# Screening crystals of space group Cm for a target shear modulus

The shear modulus of 11 crystals of space group Cm is to be calculated with PET-OMAD-S in UPET 0.3.1, one candidate at a time, until one meets 28.90 GPa within 2.00 GPa.

The table below gives the volume per atom of each candidate, taken from earlier calculations.

| candidate | volume per atom (Å³) |
|---|---|
| SiGe3Sn2 | 25.830 |
| ScGaInN3 | 13.617 |
| ScNbSiGeTe8 | 27.241 |
| GaIn3N4 | 14.437 |
| In3Ag3TeSe5 | 22.433 |
| Al8Cu4AgIr3 | 14.686 |
| Zr2AlWN4 | 10.917 |
| AlInS3 | 20.697 |
| Al2AsP | 21.619 |
| PtW2Si3 | 14.011 |
| Zn2Cd2SeS3 | 22.610 |

Among crystals of space group Cm, a larger volume per atom has mostly gone with a lower shear modulus in earlier results, which helped direct the search. We begin with Al8Cu4AgIr3, which gives 37.63 GPa. This is too high, so a crystal with a larger volume per atom comes next: AlInS3, whose volume per atom is 20.697 Å³. It gives 28.56 GPa. Its value matches the target of 28.90 GPa within the tolerance, so this crystal is the one the search was looking for.